Calculations with PET-MAD-S 1.6 in UPET 0.3.1 were used to find the strain along [100] under uniaxial stress at which Nb3Al2Mo3 (Pmm2) has a volume per atom of 16.231 Å³, within 0.010 Å³. No runs can be made at settings other than -0.8, 0, +0.8 and +1.6 %.

First, a run at 0 % was made, giving 16.287 Å³. It is known that stretching a crystal usually gives it more volume. With the current value too high, the search was therefore moved to -0.8 %, where 16.228 Å³ was found. This lies within the tolerance, and the search was stopped after two runs.